We want to find the share of Te replaced by S at which CdTe (zinc blende) has a bulk modulus of 46.58 GPa, give or take 1.00 GPa. To get there we run PET-OMat-S calculations in UPET 0.3.1. Keep in mind that runs are possible only at 0, 25, 50, 75 and 100 %, and at no other setting.

The first run is at 50 %, and it gives 42.83 GPa. That falls short of the target. Since one run can't show the direction, we also try 25 %, which gives 37.85 GPa.

Putting a straight line through the last two results puts the target at roughly 69 %. The closest setting is 75 %, and there we get 47.13 GPa. That falls within the tolerance, so we are done.